The target was a band gap of 1.91 eV for Cs2AgSbCl6 (Fm-3m), within 0.02 eV, reached by varying the pressure. The calculations used HSE06@PBE in GPAW. Before these calculations, the structures were relaxed with r2SCAN. Runs were possible only at 0, 2, 4 and 6 GPa.

At 0 GPa, the first run gave 2.28 eV. Since the opening run sat at the edge of the available settings and came out too high, only one direction was left to search. 2 GPa followed and returned 2.13 eV. From a straight line through the last two points, the target lay at about 4.9 GPa. A run at the nearest available setting, 4 GPa, returned 2.01 eV. A straight line through the last two runs reached the target at about 5.7 GPa. The nearest available setting, 6 GPa, gave 1.90 eV. This was close enough to 1.91 eV to end the search. In total it took four runs.